Among 13 crystals of space group I-4m2, we look for a density of 4.618 g/cm³ within 0.100 g/cm³. Candidates are run one after another with r2SCAN in VASP 6.6.1.

Each candidate's mean atomic mass is known beforehand and given below.

| candidate | mean atomic mass (u) |
|---|---|
| ScAl2In2N5 | 40 |
| SmGa3Cu | 85 |
| Si7Sn3 | 55 |
| Si7Ge3 | 41 |
| Au4IN | 155 |
| CdHgTeSe | 130 |
| ZnCd2S3 | 64 |
| Al2GaAs3 | 58 |
| YNbSi2O8 | 30 |
| SiPbO4 | 50 |
| AlIn2SbAs2 | 88 |
| Si7Pb3 | 82 |
| GaInAsP | 73 |

Guiding the search is a trend seen earlier in crystals of space group I-4m2, whose members with a higher mean atomic mass mostly show a higher density.

For Si7Sn3, the first candidate, the result is 3.827 g/cm³.

Since the result falls short, the next pick has a higher mean atomic mass: ZnCd2S3 at 64 u, yielding 4.581 g/cm³.

The search is therefore over: this crystal meets 4.618 g/cm³.